For GaIn3O6 (R3), we search for the share of In replaced by Bi that gives a formation energy of -1.286 eV/atom, within 0.020 eV/atom. Each run uses PBE in VASP 6.6.1. The workflow accepts only 0, 33.3, 66.7 and 100 % as settings, so the answer has to come from this list.

We begin with 66.7 %, which gives -1.423 eV/atom. The value is too low. With only one run we cannot tell the direction, so a second run at 100 % follows and gives -1.281 eV/atom.

The result falls within the tolerance, and we stop after two runs. Interpolation between the runs places an exact -1.286 eV/atom at roughly 98.8 %.